The target is a volume per atom of 11.799 Å³ for MgZnW2O8 (P2), within 0.020 Å³. To find the biaxial strain in the (001) plane that gives it, runs with PBE in Quantum ESPRESSO were made. Calculations can only be run at 0, +1, +2 and +3 %.

The search begins at 0 %, which gives 11.360 Å³. Because stretching a crystal usually gives it more volume, a value that is too low calls for a move toward +1 %. The run there gives 11.506 Å³. Drawing a straight line through the last two results puts the target near +3.0 %, so the next run is at +3 %. It gives 11.811 Å³. The target of 11.799 Å³ is met within the tolerance, and no further runs are needed.

The table below gives every run in the order of execution.

| strain (%) | volume per atom (Å³) |
|---|---|
| 0 | 11.360 |
| 1 | 11.506 |
| 3 | 11.811 |